Crystals of three elements: screening for a given elastic constant C12

Among 14 crystals of three elements, I wanted one with an elastic constant C12 of 107.49 GPa, to within 7.00 GPa. The elastic constant C12 was calculated with MACE-MPA-0 in MACE for one candidate at a time.

The table below gives the mean nearest-neighbour distance of each candidate, taken from earlier calculations.

```
candidate            mean nearest-neighbour distance (Å)
VMnAs2 (P-3m1)                                      2.50
ScTaO4 (I-4m2)                                      2.01
VMoB2 (I4_1md)                                      2.05
CaLaMg4 (F-43m)                                     3.29
Hf2V3N5 (R-3m)                                      2.12
Cu3Ag3Sn2 (R-3m)                                    2.69
VCuS2 (P-3m1)                                       2.43
Ta2NbC3 (I4/mmm)                                    2.23
Sc5PtSb3 (P6_3/mcm)                                 2.87
InNiCu2 (F-43m)                                     2.62
Ge3Sn5C4 (P3m1)                                     2.17
Fe2SiGe (P-6m2)                                     2.39
ZrTi4N5 (R-3m)                                      2.14
AlCuAg (I4mm)                                       2.61
```

Earlier results for crystals of three elements show that those with a larger mean nearest-neighbour distance mostly have a lower elastic constant C12. I used this to guide the choice.

1. The first candidate is ZrTi4N5, and its elastic constant C12 comes out as 144.01 GPa.
2. Since the result is above the target, I picked Fe2SiGe, with a larger mean nearest-neighbour distance of 2.39 Å. Its result is 112.73 GPa.

That is close enough to 107.49 GPa, so the search ends with this crystal.